At which pressure does the lattice parameter a of Zn3P2 (Pn-3m) reach 5.6185 Å, within 0.0100 Å? Calculations with PBE in VASP are used to find out. Runs can be done only at 0, 4, 8 and 12 GPa, and at no other settings.

We start at 0 GPa, which gives 5.7107 Å. 8 GPa comes next, because the value is too high and pressure usually shortens the lattice parameters. This run gives 5.5401 Å. A straight line through the last two runs reaches the target at about 4.3 GPa. The nearest available setting is 4 GPa, which gives 5.6159 Å. This result is within tolerance, and the search is done.

All of the runs above appear in the following table, in order of execution.

```json
[
  {"pressure (GPa)": 0, "a (Å)": 5.7107},
  {"pressure (GPa)": 8, "a (Å)": 5.5401},
  {"pressure (GPa)": 4, "a (Å)": 5.6159}
]
```